**Tuning the lattice parameter a of ThPd3 (P6_3/mmc) through the share of Th replaced by Hf**

At which share of Th replaced by Hf does the lattice parameter a of ThPd3 (P6_3/mmc) come to 5.647 Å, within 0.010 Å? This question is answered here with PBEsol calculations in the unnamed plane-wave code. Only the settings 0, 25, 50, 75 and 100 % were available for the runs.

The search begins at 100 %, where the result is 5.588 Å.

A value below the target was obtained in the first run, which used a setting at one end of the range. The search is therefore continued on the one remaining side, with 75 %. The result is 5.647 Å. Since this result lies within the tolerance, the search was complete after two runs.